I want to find the biaxial strain in the (0001) plane at which MgI2 (CdI2 type) has a volume per atom of 33.995 Å³, within 0.090 Å³. For this, I run PBE+D3(BJ) calculations in VASP. The protocol allows runs at -1.2, 0, +1.2 and +2.4 % and at no other settings.

At 0 %, the first calculation yields 33.468 Å³.

The result so far is too low. Since stretching a crystal usually gives it more volume, I move to +2.4 %, which gives 34.604 Å³.

From a straight line through the last two results, I expect the target near +1.1 %. At +1.2 %, the nearest setting I can use, the result is 34.038 Å³.

With this the target is met, and I close the search after three runs.